At which biaxial strain in the (0001) plane does Si3N4 (P6_3/m) reach a minimum optical phonon frequency of 180.4 cm⁻¹, within 0.9 cm⁻¹? This is determined by calculations with PBE in the unnamed plane-wave code. No runs are provided outside the set -1.5, -0.75, 0, +0.75 and +1.5 %.

Run 1: 0 %, result 176.6 cm⁻¹.
Below target, direction unknown. Next run at +1.5 %: 184.6 cm⁻¹.
A straight line through the last two runs reaches the target at about +0.71 %. The nearest available setting is +0.75 %, which gives 180.9 cm⁻¹.
This value meets the target within the tolerance, and the search is finished after three runs.